At which biaxial strain in the (001) plane does the density of states near the Fermi level of ScZrTaV (Pmm2) reach 1.076 states/eV per atom, within 0.006 states/eV per atom? This is determined by calculations with revPBE in PySCF. Prior to these calculations, all structures had been relaxed with PBEsol. Only the settings 0, +0.75, +1.5 and +2.25 % are available for calculation.

At 0 %, 1.042 states/eV per atom is obtained.

The first run was made at an end of the available range and gave a value that was too low, so only settings on one side remain. +1.5 % was run next and gave 1.118 states/eV per atom.

By a straight line through the two latest results, the target lies at about +0.67 %. The run at +0.75 %, nearest to it, gives 1.077 states/eV per atom.

The value is within the tolerance, and the search was stopped here, after three runs.